Using VASP and PBEsol, a series of runs was performed on Hf2N (rutile) to locate the biaxial strain in the (110) plane at which its strain normal to the plane equals 0.8 % within 0.1 %. Only the following settings can be computed: -2.4, -1.2, +1.2 and +2.4 %.

The first run, at +2.4 %, gives −1.3 %. The result up to this point is too low. Given that a crystal that is stretched in a plane usually gets thinner across it, the setting +1.2 % is taken next, and it gives −0.7 %.

Continuing beyond the last setting to −1.2 % gives 0.7 %, as the previous step had not gone far enough. This agrees with the target of 0.8 % within the tolerance, and the search ends after three runs.